**Crystals that contain titanium screened for a target shear modulus**

The question addressed here is which of 14 crystals that contain titanium reaches a shear modulus of 130.79 GPa, with a tolerance of 3.00 GPa. It is answered by calculating the shear modulus with PET-OMat-S in UPET, candidate by candidate.

For each candidate, the formation energy is available from earlier work and appears in the table below.

```
candidate      structure  formation energy (eV/atom)
Hf2Ti5IrSi8           Pm                       -0.69
TiTaAl6             C2/m                       -0.36
TiSi2C3            I-4m2                       -0.12
ZrTi2TaSi6Ge2         C2                       -0.47
TiTaAlCo            Pmmm                       -0.23
HfTi2NbN4           C2/m                       -1.58
HfTiNbN3           P-3m1                       -1.51
Ti4CrFe2Ni           R3m                       -0.30
TiPtRuSi2          I-4m2                       -0.63
Hf3Ti2Ge3       P6_3/mcm                       -0.74
Ti3NbN4           P4/mmm                       -1.55
ZrTiPt2Si2        Pmn2_1                       -1.07
HfTiVN3             I4mm                       -1.53
Ti5MoC6             C2/m                       -0.78
```

For crystals that contain titanium, previous results show a tendency for the shear modulus to be lower where the formation energy is higher. This is used to guide the search.

The first candidate is ZrTiPt2Si2, whose shear modulus comes out as 90.01 GPa.

With the value too low, HfTi2NbN4 is chosen next for its lower formation energy of -1.58 eV/atom. The calculation returns 132.13 GPa.

This lies within the tolerance around the target of 130.79 GPa, so this crystal is the one sought. The search required two runs.